Tuning the volume per atom of GeI2 (R-3m) through the share of Ge replaced by Sn

For GeI2 (R-3m), the volume per atom is to be brought to 38.345 Å³, within 0.200 Å³, by varying the share of Ge replaced by Sn. Calculations with rVV10 in VASP supply the values. Only the settings 0, 25, 50, 75 and 100 % can be computed.

Run one is made at 50 % and gives 39.507 Å³. The result lies above the target. To learn which way to move, a second run is made at 100 %. It gives 41.853 Å³. The last two runs, joined by a straight line, meet the target near 25 %. Of the available settings, 25 % is closest. It gives 38.232 Å³. The target was 38.345 Å³. This result is within the tolerance, so no further run is needed.